Among 11 crystals of three elements, a crystal with a maximum zone-centre phonon frequency without LO shift of 158.31 cm⁻¹ (tolerance 10.00 cm⁻¹) was sought. Each candidate was calculated in turn with PBE+D3(BJ) in GPAW. From earlier calculations, the volume per atom was available for every candidate:

```
candidate        volume per atom (Å³)
HfAsI (P3m1)                    27.38
WTeS (P-6m2)                    20.43
W2TeS3 (Pmc2_1)                 19.18
Bi2Te2Se (R3m)                  31.48
ReMoSe4 (P-6m2)                 19.32
WMo3S8 (P-6m2)                  17.29
BiSbI6 (R3)                     41.28
Mg2PBr (R3m)                    26.47
AsPTe3 (C2/m)                   26.02
ZrHf2S6 (R-3)                   21.65
Ga3InTe4 (P3m1)                 30.99
```

Earlier results for crystals of three elements showed that those with a larger volume per atom mostly had a lower maximum zone-centre phonon frequency without LO shift. This trend was used to choose the next candidate. The initial candidate, HfAsI, yielded a maximum zone-centre phonon frequency without LO shift of 214.75 cm⁻¹. Since the value exceeded the target, Ga3InTe4 was chosen for its larger volume per atom of 30.99 Å³. The result was 281.77 cm⁻¹. Ga3InTe4 did not follow the rule of thumb: its result moved away from the target. The volume per atom alone was therefore not decisive, and further candidates were calculated. With the result too high, the search moved to a larger volume per atom: BiSbI6 (41.28 Å³), which gave 151.45 cm⁻¹. This crystal fulfilled the target, 158.31 cm⁻¹, and the search ended after three runs.